**Cs3Sb (Fm-3m): setting the density by means of biaxial strain in the (110) plane**

Calculations with PBE in GPAW 26.7.0 are carried out at several settings of biaxial strain in the (110) plane in order to determine where the density of Cs3Sb (Fm-3m) reaches 4.153 g/cm³, within 0.007 g/cm³. Calculations are available only at the following settings: 0, +0.8, +1.6 and +2.4 %.

The first run, at 0 %, gives 4.245 g/cm³. The present value is too high. As stretching a crystal usually lowers its density, the appropriate next setting is +1.6 %. The calculation at this setting gives 4.150 g/cm³. As this lies within the tolerance, the search terminates here. The setting at which the value would equal 4.153 g/cm³ exactly is, by interpolation, about +1.549 %.